For Pb3SeS2 (I4/mmm), the biaxial strain in the (001) plane is varied until the volume per atom is 26.19 Å³ within 0.05 Å³. All runs use PBEsol in VASP. The available settings are limited to -1, -0.5, 0, +0.5 and +1 %.

Starting at -0.5 % gives 26.40 Å³.

So far the result is too high, and because stretching a crystal usually gives it more volume, the search moves to -1 %: 26.16 Å³.

This meets the target within the tolerance. The search ends after two runs.